The aim is to find the strain along [0001] under uniaxial stress at which NbN (WC type) attains a density of 8.499 g/cm³, to within 0.005 g/cm³. Calculations with LDA in the unnamed code provide the answer. Only the settings -1, -0.5, 0, +0.5 and +1 % enter the calculations, so the answer must come from among them.

The first run, at 0 %, gives 8.471 g/cm³. The value so far is too low. Since stretching a crystal usually lowers its density, the search moves to −1 %, which gives 8.524 g/cm³.

Drawing a straight line through the two latest results puts the target near −0.53 %. At −0.5 %, the closest setting on offer, the result is 8.498 g/cm³. This is within the tolerance of the target value, so the search ends.